Among 12 crystals that contain cadmium, a crystal with a band gap of 0.7 eV within 0.1 eV is sought. The band gap is obtained for one candidate after another from HSEsol calculations in VASP. The calculations were performed on structures that had been relaxed beforehand with PBEsol.

The mean atomic mass of each candidate is already known and is listed below.

| candidate | mean atomic mass (u) |
|---|---|
| BaCd2P2 (P-3m1) | 84.82 |
| CdTe (rock salt) | 120.00 |
| CdHgTeS (P3m1) | 118.16 |
| Zn3Cd2SeS4 (R3m) | 62.82 |
| Cd4AsPCl2 (Pm) | 78.30 |
| MgZn2Cd3Te6 (P3m1) | 104.82 |
| CdHgSeS (P3m1) | 106.01 |
| CdPb3S4 (R-3m) | 107.78 |
| CdHgTeSe (R3m) | 129.89 |
| CdF2 (fluorite) | 50.14 |
| CdS (rock salt) | 72.23 |
| CdSe2 (Pa-3) | 90.12 |

The selection relies on a trend seen in earlier results for crystals that contain cadmium: those with a higher mean atomic mass mostly have a smaller band gap. Starting with Zn3Cd2SeS4, the calculation yields a band gap of 1.7 eV. Since the result exceeds the target, the next candidate should have a higher mean atomic mass. This is BaCd2P2 (84.82 u), which gives 1.5 eV. The result lies above the target, so MgZn2Cd3Te6 is taken next because of its higher mean atomic mass of 104.82 u. It gives 1.6 eV. Contrary to the rule of thumb, the result for MgZn2Cd3Te6 is further from the target than before. This shows that the mean atomic mass is not all that matters, and the search goes on. To lower the result, the next crystal has a higher mean atomic mass: CdTe, at 120.00 u. Its calculation gives 0.0 eV. A linear estimate from the last two results places the target near a mean atomic mass of 113.36 u. The closest remaining candidate is CdHgTeS, at 118.16 u. Its result is 0.0 eV. With the result too low, a candidate with a lower mean atomic mass is selected, namely CdHgSeS at 106.01 u. It yields 0.7 eV. The search is therefore complete, with this crystal as the result after six runs.